Determination of the strain along [1-100] under uniaxial stress at which HfTaSnTe6 (P3m1) attains a specified uniaxial stress

The aim is a uniaxial stress of -2.05 GPa (tolerance 0.20 GPa) for HfTaSnTe6 (P3m1), to be reached by adjusting the strain along [1-100] under uniaxial stress. All runs are carried out with VASP at the r2SCAN+D3(BJ) level. Calculations are available only at the settings -3, -1.5, +1.5 and +3 %.

The search is begun at -1.5 %, where -1.04 GPa is found. A value that is too high has been obtained up to this point. Given that more stretching needs more tensile stress, the next run is made at -3 %. The result is -2.14 GPa. With this result inside the tolerance, the search is complete after two runs. The exact target, -2.05 GPa, corresponds to about -2.88 % when the runs are interpolated.